We want to find the biaxial strain in the (001) plane at which the band gap of CdSiGeSnO7 (P1) reaches 2.01 eV, within 0.02 eV. To answer this, we run calculations with PBEsol in CP2K 2026.2. The crystal structures come from an earlier relaxation with PBE. Only the settings -2, -1, 0, +1 and +2 % are open to us for calculations.

At −2 %, our first run yields 2.06 eV. I start at one end of the range, and the result is too high. This leaves settings on one side only. With 0 %, the value becomes 1.92 eV.

A linear estimate from the last two points puts the target at about −1.3 %. The closest setting available is −1 %, and it yields 2.00 eV. Since the value is within the tolerance, the search ends.